**Search over biaxial strain in the (001) plane for the wanted density of Ba2ZrTiO6 (P4/mmm)**

This part of the work searches over biaxial strain in the (001) plane for Ba2ZrTiO6 (P4/mmm) until its density matches 6.129 g/cm³ to within 0.020 g/cm³, using MACE-MPA-0 calculations in MACE. For now, the set of settings we can run is limited to -2.4, -1.2, 0, +1.2 and +2.4 %.

We started at 0 % and got 5.944 g/cm³. Our current value is too low, and stretching a crystal usually lowers its density. That tells us which side to search, so the next setting was -2.4 %, giving 6.133 g/cm³. That is within the tolerance, so the search ends here after two runs. If we interpolate between the runs, a value of exactly 6.129 g/cm³ corresponds to about -2.35 %.